A search for a target uniaxial stress of Al3InAs2P2 (Pmm2) by adjusting the strain along [100] under uniaxial stress

Calculations with r2SCAN in VASP are used to find the strain along [100] under uniaxial stress at which Al3InAs2P2 (Pmm2) has a uniaxial stress of 0.91 GPa, to within 0.20 GPa. At settings other than -1.6, -0.8, +0.8 and +1.6 %, no runs could be done.

We start at -1.6 %, which gives -1.93 GPa.

Up to this point the value was too low. It is known that more stretching needs more tensile stress, so the search moved to +0.8 % and obtained 0.92 GPa.

With 0.92 GPa at +0.8 %, the target is met after two runs.